# Finding the pressure that gives Ru (hcp) the wanted elastic constant C13

The aim was to find the pressure at which Ru (hcp) has an elastic constant C13 of 204.29 GPa, to within 1.00 GPa, using PBEsol calculations in VASP. Calculations are available only at 0, 3, 6 and 9 GPa, so the answer is limited to these settings.

The first run, at 0 GPa, gives 194.85 GPa. With the first run at an extreme setting giving too low a value, there was only one way to go, and 3 GPa was run next, giving 204.59 GPa. This lies within the tolerance around the target of 204.29 GPa, so the search ends after two runs.